# Using the share of P replaced by As to reach a given band gap for GaP (zinc blende)

At what share of P replaced by As does the band gap of GaP (zinc blende) reach 1.33 eV, to within 0.07 eV? We answer this with calculations using HSE06 in VASP 6.6.1. The crystal structures had been relaxed with PBE before these calculations were carried out. Calculations can only be run at the following settings: 0, 25, 50, 75 and 100 %.

A first run at 50 % yields 1.70 eV.

Since the value is too high and one run cannot indicate the direction, we try 25 % next. This gives 1.96 eV.

From a straight line through the two most recent points, the target lies near 86 %. At 75 %, the nearest available setting, the result is 1.37 eV.

That is within the tolerance, so the search finishes after three runs.